Finding a target transverse speed of sound among crystals that contain platinum

Here we have 11 crystals that contain platinum. We want one whose transverse speed of sound is 1.73 km/s, give or take 0.04 km/s. The runs use PET-OMat-S in UPET, one candidate at a time.

The mean atomic mass is already known for every candidate. The table lists it.

| candidate | structure | mean atomic mass (u) |
|---|---|---|
| Pt2Ir2SiGe3 | Pm | 127.6 |
| Co2PtSi6 | Immm | 53.5 |
| Pt4Se3S | P-1 | 131.2 |
| La2AuPt | Amm2 | 167.5 |
| PtSn | NiAs type | 156.9 |
| MgTiPt2 | P4/mmm | 115.6 |
| CoCu5Pt | Cm | 81.7 |
| Co6PtRh4Ir | P1 | 96.0 |
| ZrPtSi2 | Pmn2_1 | 85.6 |
| MnFeNi9Pt | P3m1 | 69.5 |
| Co3Ni2Pt3 | Pmm2 | 109.9 |

Earlier results hold a useful hint for crystals that contain platinum. Those with a higher mean atomic mass tend to have a lower transverse speed of sound. So the mean atomic mass guides the search.

The search begins with MnFeNi9Pt, which gives 2.98 km/s. This lies above the target. So we move to a higher mean atomic mass. PtSn has 156.9 u and gives 1.76 km/s. It is within the tolerance, so the search ends with this crystal.